For Hf2SiSnO8 (I-4m2), the biaxial strain in the (001) plane is to be found at which the strain normal to the plane equals -1.05 % within 0.20 %. Runs are made with PET-OMAD-S in UPET 0.3.1. Runs are limited to the following settings: -3, -1.5, +1.5 and +3 %.

A first calculation is made at -1.5 %, with the result 1.02 %.

So far the value is too high. It is known that a crystal that is stretched in a plane usually gets thinner across it, and the search is therefore moved to +1.5 %, where -0.93 % results.

Agreement with the target within the tolerance is reached, and the search is closed, two runs having been made.